# Matching a wanted shear modulus among crystals that contain scandium

Here the aim is to find, among 11 crystals that contain scandium, one with a shear modulus of 57 GPa, within 5 GPa. The calculations use PET-OMAD-S in UPET 0.3.1 and cover one candidate at a time.

Earlier calculations give the volume per atom for every candidate. They are listed below.

| candidate | structure | volume per atom (Å³) |
|---|---|---|
| Sc3AlN4 | I4/mmm | 10.523 |
| ScTi6Ta | P-6m2 | 17.439 |
| YSc2AlN4 | Cm | 11.338 |
| YScAl2N4 | R-3m | 10.470 |
| Sc3TiN4 | Pm-3m | 10.571 |
| ScZrRu2 | P4/mmm | 16.276 |
| LaSc6AlN8 | C2/m | 11.743 |
| YSc2InN4 | Cccm | 12.299 |
| Sc4In3N7 | R3m | 11.744 |
| ScAlGaBP4 | Pm | 18.403 |
| Y3Sc4N7 | Cm | 12.516 |

The choice is guided by earlier results. For crystals that contain scandium, those with a larger volume per atom mostly show a lower shear modulus.

Y3Sc4N7 is the first candidate. Its shear modulus is 136 GPa. The result is too high. The next candidate is ScZrRu2, with a larger volume per atom of 16.276 Å³. It gives 71 GPa. By a linear estimate, the target needs a volume per atom of about 17.086 Å³. Among the remaining crystals, ScTi6Ta is closest (17.439 Å³). It gives 36 GPa. No crystal met the target. The search rule and the computed values together suggest a volume per atom of 16.276 Å³ to 17.439 Å³. Every untried candidate lies outside this range. In total, three runs were made. The closest result was 71 GPa, obtained for ScZrRu2.